The task here is to find the biaxial strain in the (0001) plane at which the volume per atom of Sc2Ge2Te5 (P-3m1) comes to 29.58 Å³, within 0.08 Å³. We answer it by calculation with rev-vdW-DF2 in Quantum ESPRESSO 7.5. Calculations are available only at the following settings: 0, +1.5, +3 and +4.5 %.

We begin at 0 % and obtain 28.52 Å³. The value so far is too low. Since stretching a crystal usually gives it more volume, the next setting lies on the side that corrects this, and it is +1.5 %. It gives 29.07 Å³. By a linear estimate from the two latest runs the target lies at about +2.9 %, so the next run is made at +3 %, the nearest setting available. It gives 29.61 Å³. The target of 29.58 Å³ is thus met within the tolerance, and the search ends.